**Finding the pressure that gives LiNbO3 (R-3c) a set band gap**

The aim is to find the pressure that gives LiNbO3 (R-3c) a band gap of 4.659 eV, to within 0.006 eV. We run calculations with HSE06@PBE in GPAW to find it. The relaxation of the structures was done beforehand, with PBEsol. Only the following settings are possible for the runs: 0, 2.5, 5 and 10 GPa.

At 2.5 GPa, the first run gives 4.585 eV. The value is too low. With only one run, we do not know which direction helps. We try 5 GPa next and get 4.611 eV. The last two runs give a linear estimate of about 9.6 GPa. The nearest available setting is 10 GPa. It gives 4.658 eV. This result is within the tolerance. The search took three runs in total.